This page tracks a search: what biaxial strain in the (0001) plane brings the in-plane stress of Cd2TeSe (R3m) to -2.3 GPa, to within 0.2 GPa? The calculations use PBE in VASP. The workflow accepts only -3, -1.5, +1.5 and +3 % as settings, so the answer has to come from this list.

At +1.5 %, the first calculation yields 1.0 GPa. So far the result is too high. We know that more stretching needs more tensile stress, so the next run uses -1.5 % and gives -1.1 GPa. From the last two runs, a linear estimate gives about -3.2 %. The nearest setting we can use is -3 %, and it gives -2.2 GPa. The result falls within the tolerance, and we stop after three runs.

All runs from this page appear in the following table in the order in which they were made.

| strain (%) | in-plane stress (GPa) |
|---|---|
| 1.5 | 1.0 |
| -1.5 | -1.1 |
| -3 | -2.2 |